Calculations with LAK in VASP are used to find the strain along [11-20] under uniaxial stress that gives In2AsP (R3m) a minimum direct gap of 0.47 eV, with a tolerance of 0.01 eV. Runs are available at 0, +1, +2 and +3 % and at no intermediate or further settings.

The first calculation is done at 0 % and gives 0.64 eV. With the first run at the edge of the range giving too high a value, the search could only move in one direction. +2 % was therefore used next and gave 0.52 eV. From the last two runs, a linear estimate gives roughly +2.8 %. The next run is therefore at +3 %, the nearest possible setting, and gives 0.47 eV. The result is within the tolerance, which ends the search. In total, three runs were needed.